## Protocol: setting the lattice parameter a of Cd3Te2Se (P3m1) through the pressure

At which pressure does the lattice parameter a of Cd3Te2Se (P3m1) reach 4.48 Å, within 0.01 Å? This is answered by calculations with bond-order in LAMMPS. We can perform runs at 0, 1.5, 3, 4.5 and 6 GPa, but at no other settings.

The first run, at 4.5 GPa, gives 4.35 Å. So far the result is too low. It is known that pressure usually shortens the lattice parameters. The search therefore continues with 1.5 GPa, and the calculation returns 4.44 Å. From the last two results a linear estimate of 0.2 GPa follows. The nearest available setting to this is 0 GPa, which gives 4.48 Å. This value satisfies the tolerance, so the protocol stops at this point.